Runs with r2SCAN in VASP 6.6.1 are used to find the biaxial strain in the (0001) plane at which Hf2P (P-62m) has a density of 11.859 g/cm³, to within 0.030 g/cm³. Calculations are available only at the following settings: -3, -1.5, 0, +1.5 and +3 %.

The first run, at 0 %, gives 12.131 g/cm³.

It is known that stretching a crystal usually lowers its density. With the current value too high, the next run therefore uses +3 % and returns 11.838 g/cm³. That is close enough to 11.859 g/cm³, and no further runs are made. In total two runs were needed.